The aim is a minimum direct gap of 1.82 eV (within 0.10 eV) among 11 crystals of space group Imm2. r2SCAN calculations in the unnamed plane-wave code treat one candidate at a time.

The table below lists the mean nearest-neighbour distance of each candidate, known from earlier calculations.

| candidate | mean nearest-neighbour distance (Å) |
|---|---|
| In5AsP4 | 2.56 |
| SrHf2PbO6 | 2.17 |
| Al5AsP4 | 2.38 |
| Zr3Hf3N8 | 2.12 |
| BaSrZr2O6 | 2.20 |
| Al2InSb3 | 2.70 |
| Ga5AsP4 | 2.37 |
| Ga3SbAsP | 2.46 |
| Mg2CdWSe6 | 2.47 |
| Zn2CdHg2Te5 | 2.75 |
| Sr2CdWO6 | 2.10 |

Within crystals of space group Imm2, previous results link a larger mean nearest-neighbour distance mostly to a smaller minimum direct gap. The next candidate is chosen with this in mind.

We begin with Ga3SbAsP, obtaining 0.68 eV. Since the value is too low, BaSrZr2O6 is tried next, having a smaller mean nearest-neighbour distance of 2.20 Å. It yields 4.12 eV. From a straight line through the two latest points, the target lies near a mean nearest-neighbour distance of 2.37 Å. We calculate Ga5AsP4, at 2.37 Å, and obtain 1.85 eV. Since this agrees with the target of 1.82 eV, the search ends with this crystal.